We search for the biaxial strain in the (010) plane that brings the volume per atom of TiWO5 (Amm2) to 12.416 Å³ ± 0.030 Å³, using r2SCAN in VASP. No settings other than -3, -2, -1 and 0 % can be run.

The first run, at 0 %, gives 12.998 Å³. The search moves to −1 %, because the value is too high and stretching a crystal usually gives it more volume. The result there is 12.809 Å³. A straight line through the last two results puts the target near −3.1 %. We run the nearest available setting, −3 %, and get 12.428 Å³. With 12.428 Å³ at −3 %, the target of 12.416 Å³ is reached in three runs.